The target here is an in-plane stress of -0.718 GPa for Y (hcp), accepted within 0.100 GPa. Runs at different values of the biaxial strain in the (11-20) plane are calculated with PBEsol in Quantum ESPRESSO until one meets it. The set of settings for which runs can be carried out is fixed to -1.5, -0.75, +0.75 and +1.5 %.

The starting point is -1.5 %, and the result there is -1.352 GPa. The next setting follows from the fact that more stretching needs more tensile stress. Since the value so far is too low, the run is made at -0.75 %, and the result is -0.678 GPa. With this result inside the tolerance, the workflow stops, having used two runs in total.